Searching crystals of space group I2_12_12_1 for a given band gap

Which of these 12 crystals of space group I2_12_12_1 has a band gap of 1.601 eV, within 0.100 eV? We calculate the band gap one candidate at a time with HSE06 in VASP 6.6.1. Before these calculations, the structures had been relaxed with PBE.

For all candidates the mean atomic mass is known in advance:

| candidate | mean atomic mass (u) |
|---|---|
| GaInAsP | 73 |
| MgGeAsP | 51 |
| ZnSnSeC | 69 |
| ZnCdTeSe | 96 |
| GaCuSeS | 61 |
| InAgIN | 91 |
| ZrSeS | 67 |
| SiSeS | 46 |
| InAuIN | 113 |
| ZnCdSeS | 72 |
| LiGaSeS | 47 |
| GaAgSeS | 72 |

In earlier results for crystals of space group I2_12_12_1, the band gap was mostly smaller where the mean atomic mass was higher. This tells us which candidate to try next.

1. The first calculation, for InAuIN, gives a band gap of 0.870 eV.
2. Too low. We move to a lower mean atomic mass and take ZnCdTeSe, with 96 u, which gives 1.630 eV.

That matches the target 1.601 eV within the tolerance, so this is the crystal we wanted.